The question addressed here is which of 8 crystals of space group P-4m2 has a volume per atom of 15.99 Å³, within 0.60 Å³. The volume per atom is calculated with SevenNet-0 in SevenNet, one candidate at a time. The following table gives the mean atomic mass of every candidate, which is known in advance.

```
candidate	mean atomic mass (u)
TaAsO4	53
AlBP2	25
Si2SnCO8	26
MgZnS2	38
VCr5Si2	46
Gd2AuSb4	143
Gd2AuAs4	116
Gd2AuBi4	192
```

Among crystals of space group P-4m2, a higher mean atomic mass has mostly gone with a larger volume per atom in earlier results, and the search makes use of this. The first crystal calculated is MgZnS2, with the result 21.68 Å³. This is too high, so a crystal with a lower mean atomic mass is taken next: AlBP2, whose mean atomic mass is 25 u. It gives 15.84 Å³. Having reached the target after two runs, the search ends with this crystal.